### The pressure that brings LuPO4 (I4_1/amd) to a chosen density

Which pressure puts the density of LuPO4 (I4_1/amd) at 6.65 g/cm³, allowing 0.02 g/cm³ either way? Runs with PBEsol in VASP provide the answer. Runs were possible at a fixed set of values, namely 0, 3, 6 and 12 GPa.

At 12 GPa, the first calculation yields 6.96 g/cm³. So far the value is too high. Physics tells us that pressure raises the density. That points the search toward 3 GPa. The run there gives 6.65 g/cm³. It lies within the tolerance of the target. No further run is needed.